# A target maximum gap near the Fermi level sought within sulfur-doped crystals that contain phosphorus

This entry records the search for a crystal, among 8 sulfur-doped crystals that contain phosphorus, with a maximum gap near the Fermi level of 0.35 eV, within 0.02 eV. The maximum gap near the Fermi level is calculated with PBE in the unnamed plane-wave code, one candidate at a time. The change in volume per atom of each candidate is known from earlier calculations and is listed below.

```
candidate    crystal structure                                                              defect  change in volume (%)
Al5As2P3                   R3m                                           S-doped, cell of 40 atoms                  -1.0
Ga5In2As2P5                R3m                                           S-doped, cell of 42 atoms                   0.4
MgCdPI                    P3m1   S-doped, −1% biaxial strain in the (0001) plane, cell of 36 atoms                   0.4
Ga4In3As2P5                 Cm                                           S-doped, cell of 28 atoms                   0.5
Ga3AsP2                     Cm                                           S-doped, cell of 36 atoms                   0.3
OsAsP                   Pmn2_1                                           S-doped, cell of 24 atoms                  -0.5
Ga2In2AsP3                Cmm2                                           S-doped, cell of 32 atoms                   0.4
NaSnP                   Cmc2_1  S-doped, +1% biaxial strain in the (10-10) plane, cell of 24 atoms                   0.1
```

Among sulfur-doped crystals that contain phosphorus, earlier results indicate that a larger change in volume per atom mostly goes with a smaller maximum gap near the Fermi level. The choice of candidates follows this trend.

The first candidate is S-doped OsAsP, whose maximum gap near the Fermi level comes out as 0.53 eV.

With the value too high, S-doped NaSnP is chosen next for its larger change in volume per atom of 0.1 %. The calculation returns 0.34 eV.

The deviation from the target is within the tolerance, which identifies this crystal as the one sought.